The target was an in-plane stress of 4.31 GPa for Si2Ge (C2/m), with a tolerance of 0.50 GPa, and the setting to find was the biaxial strain in the (001) plane. All runs used PW91 in SIESTA 5.4.2. The calculations could only be run at -3, -1.5, +1.5 and +3 %.

Starting at +1.5 %, I got 2.35 GPa. With the result too low, I used the fact that more stretching needs more tensile stress to pick the side of the next step. +3 % gave 4.49 GPa. Since that was close enough to 4.31 GPa, no further runs were needed. If one interpolates between the runs, 4.31 GPa exactly would fall at about +2.87 %.